Among 15 crystals of two elements, I looked for one with a band gap of 1.8 eV within 0.1 eV, calculating the band gap with r2SCAN+SOC in the unnamed plane-wave code for one candidate at a time.

For all candidates the mean atomic mass is available beforehand. I list it in the following table.

```
candidate     structure  mean atomic mass (u)
GaP         zinc blende                  50.3
NiBr2              R-3m                  72.8
AuZn          CsCl type                 131.2
TaN               P-62m                  97.5
GeO2             rutile                  34.9
RuSb2              Pnnm                 114.9
InN            wurtzite                  64.4
ZrO2               C2/m                  41.1
LaZn          CsCl type                 102.1
Na2Te      antifluorite                  57.9
BaS3            P-42_1m                  58.4
InP            wurtzite                  72.9
TaS2           P6_3/mmc                  81.7
Li2Te      antifluorite                  47.2
CoSb3      skutterudite                 106.1
```

I chose candidates using a trend seen in earlier results for crystals of two elements: those with a higher mean atomic mass mostly have a smaller band gap. The first candidate was TaN, for which I obtained a band gap of 0.0 eV. Since the result is below the target, the next candidate was BaS3, with a lower mean atomic mass of 58.4 u. This gave 1.8 eV. This matches the target of 1.8 eV within the tolerance, so the search ended here after two runs.